Among 9 crystals that contain copper, a crystal with a band gap of 1.180 eV, within 0.040 eV, is sought. The candidates are calculated individually with MS2 in GPAW. Prior to these calculations, all structures were relaxed using HSE06. For all candidates, the mean atomic mass is available in advance, as follows.

\begin{tabular}{lrr}
\hline
candidate & structure & mean atomic mass (u) \\
\hline
Al2CuAsS2 & I-4m2 & 43 \\
Sr2CuAuO4 & C2/m & 62 \\
Al2CuAsSe2 & I-4m2 & 58 \\
Al2CuAsTe2 & I-4m2 & 75 \\
Ga3CuAsPTe2 & I2\_12\_12\_1 & 79 \\
Al3CuP2S2 & P-4m2 & 34 \\
TiCu2HgS4 & I-42m & 63 \\
Ga2CuAgTe2Se2 & C2 & 91 \\
CdCu2SiSe2S2 & Fmm2 & 61 \\
\hline
\end{tabular}

Previous calculations on crystals that contain copper show that a smaller band gap is mostly found together with a higher mean atomic mass. The next candidate is chosen with this in mind.

The first result, for Ga2CuAgTe2Se2, is 0.430 eV.

The result is too low, so a crystal with a lower mean atomic mass is taken next: Al2CuAsSe2, with a mean atomic mass of 58 u. It gives 1.074 eV.

Being too low, the last result points to a lower mean atomic mass. Al2CuAsS2, with 43 u, is calculated next and gives 1.190 eV.

This is the crystal that was sought, and the search ends here.